# Identifying a crystal with the required maximum zone-centre phonon frequency without LO shift among crystals that contain strontium

Calculations with vdW-DF-C09 in SIESTA are carried out on 12 crystals that contain strontium, one at a time, to find one with a maximum zone-centre phonon frequency without LO shift of 237 cm⁻¹, within 20 cm⁻¹.

The known values of mean atomic mass for the candidates are given below.

```
candidate	structure	mean atomic mass (u)
SrPbCl4	P4/nmm	72.8
SrB6	Pm-3m	21.8
SrInSn	P6_3/mmc	107.0
SrGa2P2	P6_3/mmc	57.8
SrGaSn	P6_3/mmc	92.0
SrTiO3	cubic perovskite	36.7
Sr2SiO4	I4/mmm	38.2
SrBr2	rutile	82.5
SrAuAs	P6_3/mmc	119.8
NaSr2SiI	P4mm	70.6
Sr3SiO	Pm-3m	61.4
SrHgCl3	R3c	78.9
```

For crystals that contain strontium, previous results indicate that the maximum zone-centre phonon frequency without LO shift is mostly lower where the mean atomic mass is higher. The next candidate is chosen on this basis. The first candidate is SrBr2, whose maximum zone-centre phonon frequency without LO shift comes out as 168 cm⁻¹. Being below the target, this result points to a crystal with a lower mean atomic mass. SrHgCl3, whose mean atomic mass is 78.9 u, gives 200 cm⁻¹. This is too low, so a crystal with a lower mean atomic mass is chosen next: SrPbCl4, with a mean atomic mass of 72.8 u. It gives 248 cm⁻¹. The value agrees with the target of 237 cm⁻¹ within the tolerance, so this crystal is the one being looked for.